# Screening crystals that contain boron for a target maximum zone-centre phonon frequency without LO shift

This search looked for a crystal among 12 crystals that contain boron whose maximum zone-centre phonon frequency without LO shift was 563.37 cm⁻¹ to within 20.00 cm⁻¹. Each candidate was calculated separately with PET-OMAD-S in UPET 0.3.1.

Values of volume per atom for each candidate, taken from earlier calculations, were as follows.

```
candidate,structure,volume per atom (Å³)
Ga2BSb3,P3m1,24.7
K2GaBO4,F-43m,13.5
BBiAsP,R3m,21.3
LiBSe2,P3m1,17.8
B4Sb3As,Amm2,16.7
Sc3Al2BN6,P3m1,11.6
Ga3InB2P6,P3m1,17.8
AlGa2BN4,Cm,9.7
GaCuBTe4,I-4,25.1
In3BAs2P2,Pmm2,22.5
InB3P4,I-42m,14.3
AuBS2,I-42d,15.6
```

In earlier results for crystals that contain boron, a lower maximum zone-centre phonon frequency without LO shift was mostly found where the volume per atom was larger. This trend guided the search. Starting with AuBS2, the result was 619.07 cm⁻¹. The value was too high. The search moved to a larger volume per atom with B4Sb3As (16.7 Å³), which gave 659.49 cm⁻¹. B4Sb3As went against the expected trend, moving the result away from the target. Since volume per atom did not account for this alone, the search continued. To bring the value down toward the target, LiBSe2 was taken next for its larger volume per atom of 17.8 Å³. The result was 773.09 cm⁻¹. The result for LiBSe2 moved away from the target, against the rule of thumb, so volume per atom was not all that counted. The search continued. Since the last result exceeded the target, In3BAs2P2 was tried next, as its volume per atom of 22.5 Å³ was larger. It gave 574.59 cm⁻¹. This crystal was within the tolerance of the target, and the search ended after four runs.